For PbSe (CsCl type), the pressure giving a density of 9.684 g/cm³ within 0.050 g/cm³ is located with r2SCAN calculations in GPAW. Only 0, 2, 4 and 6 GPa are supported as settings for new runs.

Starting at 0 GPa, the result is 8.940 g/cm³. It is known that pressure raises the density. With the current value too low, 4 GPa was therefore chosen next, and 9.534 g/cm³ was obtained. The direction was right, but the change was too small. At 6 GPa, further on, 9.790 g/cm³ is obtained. The target of 9.684 g/cm³ is bracketed by the adjacent settings 4 GPa and 6 GPa, neither of which is close enough. The best available result is therefore 9.790 g/cm³, from 6 GPa. A straight line between the two results reaches 9.684 g/cm³ at approximately 5.2 GPa.